For Si7GeC8 (P3m1), the strain along [0001] under uniaxial stress is sought that gives a band gap of 2.33 eV to within 0.01 eV. Each setting is evaluated with r2SCAN in the unnamed code. Because the runs were restricted to -1, 0, +1 and +2 %, intermediate settings are not considered here.

At -1 %, the initial calculation yields 2.38 eV. Because the opening run at the extreme end of the range already produced a value above the target, the search could move in one direction only. At +1 % the result was 2.27 eV. According to a linear estimate from the last two runs, the target lies at about -0.1 %. A run at the nearest available setting, 0 %, gives 2.33 eV. With this value inside the tolerance, no further runs are needed.